Our task is to find, among 12 crystals that contain boron, a crystal whose formation energy is -0.4319 eV/atom, within 0.0300 eV/atom. We use PBEsol in Quantum ESPRESSO and calculate one candidate after another. For every candidate, the mean atomic mass is known in advance:

| candidate | structure | mean atomic mass (u) |
|---|---|---|
| Fe3NiB4 | Pmn2_1 | 34 |
| Nb2VB6 | R-3m | 34 |
| Al2B2AsPN2 | P3m1 | 26 |
| GaIn2B5N8 | Pm | 29 |
| Ga4B2As3N3 | Cm | 47 |
| InB2As2P | P3m1 | 53 |
| Sc3Al3B2N8 | Pm | 22 |
| GaBSbN | R3m | 54 |
| In2BN3 | Cmc2_1 | 47 |
| SrHfB2C2 | P-3m1 | 52 |
| VMnB2 | Amm2 | 32 |
| Al2In3BSb3P3 | P31m | 72 |

Here is a helpful pattern from earlier results: among crystals that contain boron, the mean atomic mass and the formation energy mostly rise together. So we let the mean atomic mass guide our choice. First we calculate SrHfB2C2 and get a formation energy of -0.2326 eV/atom. The value is above the target. We move to a lower mean atomic mass and pick Ga4B2As3N3, with 47 u, which gives -0.0120 eV/atom. The value for Ga4B2As3N3 went the wrong way, even though its mean atomic mass suggested otherwise. So the mean atomic mass is not all that counts, and we continue. Since the result is too high, the next candidate should have a lower mean atomic mass. We take Fe3NiB4 (34 u) and get -0.4167 eV/atom. This is the one we were after, with the target of -0.4319 eV/atom met, and the search ends after three runs.